### Log: Young's modulus of Al8In2Sb5P5 (Cm) as a function of share of Sb replaced by As

Goal: a Young's modulus of 78.1 GPa for Al8In2Sb5P5 (Cm), within 0.9 GPa, by tuning the share of Sb replaced by As. Calculations: MACE-MPA-0 in MACE 0.3.16. For this, I am restricted to runs at 20, 60, 80 and 100 %.

I started at 60 % and got 84.5 GPa.
The value is above the target. To find out which way to move, I ran 20 %, which gives 77.8 GPa.
Good enough: the result is within tolerance, and I made two runs in total.